Selection of a crystal by bulk modulus among crystals that contain tin

To identify a crystal with a bulk modulus of 55.38 GPa (tolerance 5.00 GPa) among 14 crystals that contain tin, candidates were calculated sequentially with PET-OMAD-S in UPET 0.3.1.

Values of mean nearest-neighbour distance for each candidate, from earlier calculations, are listed below.

```
candidate              mean nearest-neighbour distance (Å)
GeSn5N8 (F-43m)                                       2.05
CuAu3Sn2 (Immm)                                       2.72
Si5Ge4Sn3C4 (P3m1)                                    2.16
Si4SnC5 (R3m)                                         1.91
Cs2SrSnCl6 (P4/mmm)                                   3.00
LiMgPtSn (F-43m)                                      2.78
V3Sn (Pm-3n)                                          2.52
Li2CuSn (F-43m)                                       2.69
GeSn2S3 (P-3m1)                                       2.78
ZnSnAs2 (I-42d)                                       2.49
LuAuSn (half-Heusler)                                 2.85
AuSn2 (fluorite)                                      2.89
Mg4Si3SnN8 (R3m)                                      1.83
ZnPtSn2 (P-3m1)                                       2.65
```

For crystals that contain tin, earlier results indicate that a larger mean nearest-neighbour distance mostly goes with a lower bulk modulus. The next candidate is chosen on this basis.

The first candidate is Mg4Si3SnN8. Its bulk modulus comes out as 143.14 GPa. Since the value is above the target, ZnSnAs2 is chosen next for its larger mean nearest-neighbour distance of 2.49 Å. It yields 58.17 GPa. This meets the target of 55.38 GPa, so the search ends with this crystal after two runs.